Sought: the biaxial strain in the (110) plane at which the density of ErP (rock salt) reaches 7.09 g/cm³, within 0.02 g/cm³. This is answered by calculations with PET-OMat-S in UPET 0.3.1. No settings other than 0, +1.2, +2.4 and +3.6 % are available for runs.

At 0 %, the first result is 7.44 g/cm³. The value so far is too high. Since stretching a crystal usually lowers its density, +2.4 % was run next. It gave 7.20 g/cm³. The last two runs, joined by a straight line, point to about +3.5 %. At +3.6 %, the nearest available, 7.08 g/cm³ is obtained. This is within the tolerance of the target, and the search ends.